**Search over pressure for a target Drude plasma energy in MgB2 (P6/mmm)**

At which pressure does the Drude plasma energy of MgB2 (P6/mmm) come to 7.12 eV, within 0.01 eV? We answer this with PBE runs in GPAW 26.7.0. The only settings we can calculate are 0, 3, 6 and 9 GPa.

The run at 0 GPa gives 7.04 eV.

At the extreme setting tried first, the value is too low, so only one direction is open. The next run takes 6 GPa and returns 7.19 eV.

We fit a straight line to the last two runs, which hits the target near 3.2 GPa. The run at 3 GPa, closest to that, gives 7.12 eV.

That lies close enough to 7.12 eV, and the search ends after three runs.